### Looking among single layers for a given electron affinity

Aim: find which of 11 single layers reaches an electron affinity of 5.024 eV, give or take 0.050 eV. Method HSE06, program VASP 6.6.1, one crystal at a time. Structure relaxation was done earlier, with PBE.

The band gap of every candidate is known from earlier calculations. I list them here.

| candidate | band gap (eV) |
|---|---|
| Hf4Se5S3 | 1.432 |
| TlI | 3.485 |
| ZnBi2Te4 | 1.034 |
| CdSnI4 | 2.727 |
| MnBi2S4 | 1.808 |
| ScCl3 | 5.509 |
| MnBi2Se4 | 1.424 |
| InSbSe3 | 0.617 |
| MnBi2Te4 | 1.468 |
| B4P3N | 2.185 |
| Ge6Sn2Se5S3 | 1.535 |

In earlier results for single layers, band gaps and electron affinities mostly move in opposite directions, a larger band gap with a smaller electron affinity. That guides which candidate I try.

1. First candidate: ZnBi2Te4. Its electron affinity comes out as 4.319 eV.
2. The result is too low. Next is InSbSe3, with a band gap of 0.617 eV, which is smaller. It gives 5.047 eV.

This crystal meets the target of 5.024 eV, and the search is over.